**Searching among crystals that contain indium for a chosen Young's modulus**

Out of 16 crystals that contain indium, one is sought whose Young's modulus equals 115.64 GPa within 8.00 GPa. The Young's modulus is computed candidate by candidate with LDA in SIESTA 5.4.2. The volume per atom of every candidate is known from earlier calculations. The following table collects these values.

| candidate | structure | volume per atom (Å³) |
|---|---|---|
| LiIn2Rh | Heusler | 16.27 |
| InAs | zinc blende | 27.69 |
| YIn3N4 | Pm-3m | 12.89 |
| AlIn2As3 | I-4m2 | 25.98 |
| GaInSb2 | P4/mmm | 25.27 |
| AlInAs2 | P-4m2 | 25.08 |
| In2CN | R-3m | 12.99 |
| In4Sb3P | P-43m | 31.46 |
| AlInP2 | P3m1 | 22.57 |
| AlInO3 | R3m | 10.68 |
| InBi | zinc blende | 37.18 |
| In2BiP | P-4m2 | 30.72 |
| In3AsN2 | I-4m2 | 18.90 |
| LiInS2 | P3m1 | 21.76 |
| InCdAsTe | R3m | 30.03 |
| In2S3 | R-3m | 21.15 |

In crystals that contain indium, the Young's modulus and the volume per atom have mostly varied in opposite directions in earlier results. The search relies on this tendency when choosing candidates. The calculation begins with AlInAs2 and yields 87.96 GPa. Since the result is too low, a candidate with a smaller volume per atom is chosen. LiInS2 has a volume per atom of 21.76 Å³ and gives 41.54 GPa. The rule of thumb fails for LiInS2, whose result lies further from the target. Other factors besides the volume per atom must play a role. The search proceeds. Since the result is too low, a candidate with a smaller volume per atom is chosen. In2CN has a volume per atom of 12.99 Å³ and gives 206.96 GPa. Fitting a straight line through the last two results points to a volume per atom of about 17.83 Å³. In3AsN2 is the closest candidate left, at 18.90 Å³, and gives 79.98 GPa. A linear estimate from the last two results places the target near a volume per atom of 17.24 Å³. The closest remaining candidate is LiIn2Rh, at 16.27 Å³. Its result is 115.64 GPa. This crystal meets the target of 115.64 GPa within the tolerance. Five runs were needed in total.